The aim is to establish, by PET-OMat-S calculations in UPET 0.3.1, the pressure at which the lattice parameter c of SrCu2O3 (Cmmm) equals 3.4315 Å to within 0.0060 Å. Calculations can only be run at the following settings: 0, 1.5, 3 and 4.5 GPa.

The initial run was made at 0 GPa and gave 3.5613 Å.
With the current result too high, the search moves to 3 GPa, because pressure usually shortens the lattice parameters. The new value is 3.4720 Å.
A straight line through the last two runs suggests 4.4 GPa. The nearest setting that can be used is 4.5 GPa, giving 3.4326 Å.
This is within tolerance of the target, so the search ends after three runs.

For reference, all runs are tabulated below in chronological order.

```
pressure (GPa),c (Å)
0,3.5613
3,3.4720
4.5,3.4326
```